The search looks for the strain along [100] under uniaxial stress that brings the transverse strain of HfNb3O8 (Pmmm) to -0.757 % within 0.070 %, using PET-OMAD-S calculations in UPET 0.3.1. Runs are possible only at -2, -1, +1 and +2 %.

Run 1 at -1 %: 0.362 %. The value is too high, and a crystal that is stretched in one direction usually shrinks across it. The next setting is therefore +1 %, with a result of -0.376 %. Drawing a straight line through the last two runs puts the target at about +2.0 %. The run at +2 %, nearest to it, gives -0.756 %. The tolerance is met, which completes the search after three runs.